## Searching among films that contain tellurium for a target work function

Which of 11 films that contain tellurium has a work function of 3.77 eV, to within 0.04 eV? To answer this, the work function is calculated with PBE in GPAW 26.7.0 for one candidate at a time. For each candidate, the mean nearest-neighbour distance has been determined in earlier calculations. These values are collected below.

```
candidate        crystal structure                     film  mean nearest-neighbour distance (Å)
ZrTe(001)                     Pnma                   10.6 Å                                 2.87
ReTeS(001)                   F-43m                    5.1 Å                                 2.47
MnCrTe2(110)                P4/mmm                   11.5 Å                                 2.81
Sc2Te2Se(11-20)              P-6m2                    6.5 Å                                 2.71
ReTe2(001)                    Pa-3                   13.1 Å                                 2.65
PtTeSe(11-20)                 P3m1                    5.9 Å                                 2.54
AlCuTe2(11-20)                R-3m                    6.0 Å                                 2.73
RuTe2(100)                    Pnnm                   10.7 Å                                 2.59
GaCuTe2(11-20)                R-3m                    8.1 Å                                 2.67
Ta2NbTe6(010)                   Cm                    5.4 Å                                 2.69
PtTe2(10-10)                     –  10 Å, Te at the surface                                 2.67
```

The choice is guided by a trend in earlier results for films that contain tellurium: those with a larger mean nearest-neighbour distance mostly show a smaller work function.

For ReTeS(001), the first candidate, the calculation yields 4.76 eV. Being too high, this value points to a crystal with a larger mean nearest-neighbour distance. AlCuTe2(11-20), with 2.73 Å, is calculated next and gives 4.49 eV. This result is too high, so a crystal with a larger mean nearest-neighbour distance is taken next: ZrTe(001), with a mean nearest-neighbour distance of 2.87 Å. It gives 3.77 eV. Accordingly, this is the crystal that was looked for, and no further candidates need be examined.